The minimum direct gap of Ge2N2O (Cmc2_1) is calculated at several values of strain along [010] under uniaxial stress with HSE06@PBE in GPAW, until it reaches 4.20 eV to within 0.01 eV. All structures used here had previously been relaxed with PBEsol. Calculations are available only at 0, +1, +2 and +3 %.

The search begins at 0 %, which gives 4.26 eV. A value above the target from the first run, taken at an end of the range, leaves only one direction open. Next in that direction is +2 %, with a result of 4.20 eV. This lies within the tolerance, so the search ends here.